# Screening crystals of space group C2 for a target formation energy

The task is to find, among 11 crystals of space group C2, one whose formation energy is -2.2492 eV/atom, within 0.0800 eV/atom. I calculate candidates one by one with MACE-MPA-0 in MACE 0.3.16. The mean nearest-neighbour distance of each candidate is known from earlier calculations and appears in the table below.

| candidate | mean nearest-neighbour distance (Å) |
|---|---|
| Na4IrRuO6 | 2.1373 |
| HfTi5C2N2 | 2.1147 |
| Al2In6Sb5As3 | 2.6485 |
| Zn2Cu4GeSnSe8 | 2.4482 |
| ZrTi5C2N2 | 2.1166 |
| Sn4Pb6Te6SeS3 | 3.0578 |
| ZrPtSi2Ge2 | 2.6416 |
| Si3C2O10 | 1.4898 |
| Al5Sb2As3 | 2.5151 |
| Lu2Y2S3O3 | 2.2768 |
| TiGe2O6 | 1.7651 |

For crystals of space group C2, earlier results show the mean nearest-neighbour distance and the formation energy mostly rising together. I use this to pick the next candidate.

The first candidate is Na4IrRuO6, with a formation energy of -1.3959 eV/atom.

Since the result lies above the target, I pick TiGe2O6, whose mean nearest-neighbour distance is smaller at 1.7651 Å. It gives -2.2603 eV/atom.

That is within the tolerance, so this is the crystal the search was for.